**Finding the right minimum direct gap among crystals of space group P4_32_12**

The goal was to find, among 8 crystals of space group P4_32_12, a crystal with a minimum direct gap of 2.86 eV, give or take 0.20 eV. Candidates were calculated one by one with PBE in VASP 6.6.1.

The table below shows the volume per atom for every candidate, taken from earlier calculations.

```
candidate  volume per atom (Å³)
Si                         18.4
Ge                         21.5
SiO2                       15.4
TeSe2                      32.6
TeO2                       15.7
TeS2                       28.3
GeO2                       15.8
CO2                         7.8
```

Earlier results for crystals of space group P4_32_12 showed that those with a larger volume per atom mostly had a smaller minimum direct gap, and this guided the choice. The first candidate was SiO2, with a minimum direct gap of 5.50 eV. Too high, and the search moved to a larger volume per atom, choosing Ge (21.5 Å³), which gave 0.29 eV. Joining the last two results with a straight line suggested a volume per atom near 18.5 Å³. Si, at 18.4 Å³, was the nearest remaining choice and gave 1.41 eV. The last two points, on a straight line, placed the target at a volume per atom of about 14.4 Å³. Among those left, TeO2 with 15.7 Å³ came closest. Its result was 2.87 eV. The match was close enough to 2.86 eV, and the search among the crystals ended with this one.